### Choosing the biaxial strain in the (0001) plane for TiAg3 (P6_3/mmc) to reach a set minimum optical phonon frequency

The question here is at which biaxial strain in the (0001) plane the minimum optical phonon frequency of TiAg3 (P6_3/mmc) reaches 77.85 cm⁻¹, within 0.60 cm⁻¹. We answer it with PBEsol calculations in the unnamed code. Only the settings -2, -1, 0, +1 and +2 % were available for the runs.

The first run, at 0 %, gives 70.97 cm⁻¹.
Because the value lies below the target and the direction is not yet known, we add a run at -2 %. It yields 77.91 cm⁻¹.
Since this matches the target of 77.85 cm⁻¹ within the tolerance, no further runs are needed.
An interpolation between the calculated points places the exact value of 77.85 cm⁻¹ near -1.98 %.